## Matching a set volume per atom within a group of crystals of two elements

Which of 12 crystals of two elements has a volume per atom of 13.75 Å³, within 0.20 Å³? The volume per atom is calculated for one candidate at a time, with HISS in the unnamed code.

The mean atomic mass is already available for each candidate. It is shown in the table.

```
candidate   structure  mean atomic mass (u)
FeCo        CsCl type                  57.4
SiC              P3m1                  20.0
Cu2Rh       CdI2 type                  76.7
Au5Pt3           R-3m                 196.3
AgAu3          I4/mmm                 174.7
Ga2O3            C2/m                  37.5
ScCo        CsCl type                  51.9
CdPt3      Cu3Au type                 174.4
Ni3Ge      Cu3Au type                  62.2
BeSe        NiAs type                  44.0
Re3Si           Pm-3n                 146.7
Pt2Rh          I4/mmm                 164.4
```

Among crystals of two elements, a higher mean atomic mass mostly goes with a larger volume per atom, according to earlier results. The search made use of this.

First, Pt2Rh is tried. It gives a volume per atom of 14.53 Å³. The result is above the target. So the next candidate has a lower mean atomic mass: Re3Si, at 146.7 u. It gives 13.86 Å³. The crystal meets the condition. The search took two runs.